Which biaxial strain in its plane gives CaPb3I8 (single layer) a mean nearest-neighbour distance of 3.185 Å, within 0.001 Å? Calculations with r2SCAN+rVV10, carried out in the unnamed plane-wave code, settle this. Runs can be carried out at 0, +0.75, +1.5 and +3 %, and at no other setting.

At +1.5 %, the first calculation gives 3.191 Å. Because stretching a crystal usually moves its atoms apart, the search can respond to a value that is too high in a definite way. It continues with 0 %. That run gives 3.180 Å.

A straight line through the last two runs reaches the target at about +0.68 %. The nearest available setting is +0.75 %, which gives 3.185 Å. With this value the target is reached within the tolerance. The search is complete.